# Adjusting the pressure to set the lattice parameter a of LiMgAs (half-Heusler)

Calculations at the MS2 level in GPAW were used to locate the pressure at which LiMgAs (half-Heusler) attains a lattice parameter a of 5.98 Å, to within 0.02 Å. Runs can be carried out only at 0, 5, 10 and 20 GPa, with no intermediate settings.

At 0 GPa, the initial run returns 6.16 Å.

It is known that pressure usually shortens the lattice parameters. As the value reached so far is too high, the search moves to the side this points to, where 10 GPa gives 5.87 Å.

The linear estimate based on the last two runs is about 6.2 GPa, and the closest setting that can be used, 5 GPa, gives 5.99 Å.

Since this is within the tolerance, the search is complete after three runs.